We wish to determine the thickness of a film with (010) faces that brings the density of states near the Fermi level of MgCu2O3 (Pmmn) to 0.548 states/eV per atom, to within 0.020 states/eV per atom. The calculations are made in SIESTA 5.4.2 with PBEsol. The available settings are limited to 4.7, 9.3, 14 and 18.7 Å, and the answer must be sought among these.

We begin at 4.7 Å and obtain 0.971 states/eV per atom. Since the first run sat at the edge of the available settings and its value was too high, the remaining settings all lie on one side. Of these, 9.3 Å is tried next and gives 0.632 states/eV per atom. The direction was correct, but the target has not yet been reached. Continuing to 14 Å, we obtain 0.537 states/eV per atom. The result meets the target of 0.548 states/eV per atom within the tolerance, and no further runs are needed.